## Candidates for a given estimated Vickers hardness among crystals that contain arsenic

Among 11 crystals that contain arsenic, a crystal with an estimated Vickers hardness of 4.38 GPa, within 0.08 GPa, is sought. Candidates are calculated one after the other with PBE in the unnamed plane-wave code.

The following table lists the formation energy of the candidates, taken from earlier calculations.

```
candidate,formation energy (eV/atom)
AlGa5Sb2As4 (P1),-0.286
Al3SbAs2 (Pm),-0.357
Al5InSbAs3P2 (P1),-0.415
Al3GaSbAs2P (Cm),-0.374
Al5As2P3 (R3m),-0.570
AlIn5SbAs3P2 (P1),-0.243
AlGaIn2AsP3 (Cm),-0.352
Al2AsP (C2),-0.558
Al6Sb3As2P (Cm),-0.302
Al2In4SbAs3P2 (P1),-0.285
AlGa2InAs4 (Cm),-0.341
```

For crystals that contain arsenic, it is known from earlier results that a higher formation energy mostly goes with a lower estimated Vickers hardness. Candidates are chosen with this in mind.

A first calculation was made for Al5As2P3, giving 6.65 GPa.

The last result lies above the target, which points to a crystal with a higher formation energy. AlIn5SbAs3P2, at -0.243 eV/atom, produces 4.06 GPa.

A straight line through the last two results puts the target at a formation energy of about -0.283 eV/atom. Of the remaining candidates, Al2In4SbAs3P2 comes nearest (-0.285 eV/atom), and it gave 4.41 GPa.

This is the crystal that was looked for, and no further candidates are examined. In total, three runs were required.